This search looked for the biaxial strain in the (001) plane that brought the volume per atom of SnO2 (rutile) to 12.13 Å³, with a tolerance of 0.01 Å³, using rigid-ion Morse in LAMMPS 22 Jul 2025. The set of settings at which runs could be made was restricted to 0, +0.5, +1 and +1.5 %.

At +1.5 %, the first run gave 12.22 Å³. At this point the result was too high. It is known that stretching a crystal usually gives it more volume. The search therefore moved to +0.5 %, which gave 12.05 Å³.

Following a straight line through the last two points, the target was expected at about +0.97 %. The next run, at +1 %, gave 12.13 Å³. The tolerance was met at this point, and the search ended.